Which strain along [110] under uniaxial stress gives NbGeSb (P4/nmm) the volume per atom we want?

Using SevenNet-0 in SevenNet, we search for the strain along [110] under uniaxial stress at which the volume per atom of NbGeSb (P4/nmm) equals 19.345 Å³ within 0.020 Å³. In this exercise, calculations are limited to -1.5, 0, +1.5 and +3 %.

Our first run is at 0 %. The result is 19.459 Å³. We move to -1.5 %, since the value so far is too high and stretching a crystal usually gives it more volume. This run gives 19.336 Å³.

This is within the tolerance, so the search ends here. By interpolation, the setting for exactly 19.345 Å³ is about -1.39 %.